Among 8 films with (100) faces that contain arsenic, one is sought with an electron affinity of 3.94 eV, within 0.04 eV. Since each electron affinity must be calculated with LAK in VASP, the candidates are taken one by one. The geometries entering these calculations come from an earlier relaxation with PBEsol. Values of the band gap from earlier calculations are available for all candidates and are listed below.

```json
[
  {"candidate": "NaMgAs(100)", "crystal structure": "P4/nmm", "film": "10.9 Å", "band gap (eV)": 1.3},
  {"candidate": "AlGa2SbAs2(100)", "crystal structure": "Imm2", "film": "8.3 Å", "band gap (eV)": 1.1},
  {"candidate": "Al3BiAs2(100)", "crystal structure": "I-4m2", "film": "4.2 Å", "band gap (eV)": 1.3},
  {"candidate": "In3Sb2As(100)", "crystal structure": "I-4m2", "film": "9.1 Å", "band gap (eV)": 1.0},
  {"candidate": "GaInAs2(100)", "crystal structure": "Pmn2_1", "film": "6.2 Å", "band gap (eV)": 0.8},
  {"candidate": "AlGa2Sb2As(100)", "crystal structure": "Imm2", "film": "8.5 Å", "band gap (eV)": 0.9},
  {"candidate": "Al6SbAs2P3(100)", "crystal structure": "C2", "film": "6.0 Å", "band gap (eV)": 0.4},
  {"candidate": "Al5Sb3As2(100)", "crystal structure": "I-4m2", "film": "4.2 Å", "band gap (eV)": 1.7}
]
```

For films with (100) faces that contain arsenic, earlier results indicate that a larger band gap mostly goes with a smaller electron affinity, and the choice of candidates is guided by this.

For GaInAs2(100), taken first, the result is 4.47 eV. This is too high, so a crystal with a larger band gap is chosen next: In3Sb2As(100), with a band gap of 1.0 eV. It gives 3.78 eV. A straight line through the last two results puts the target at a band gap of about 1.0 eV. Of the remaining candidates, AlGa2Sb2As(100) comes nearest (0.9 eV), and it gives 3.95 eV. The result falls within the tolerance, and the search among the crystals stops here after three runs.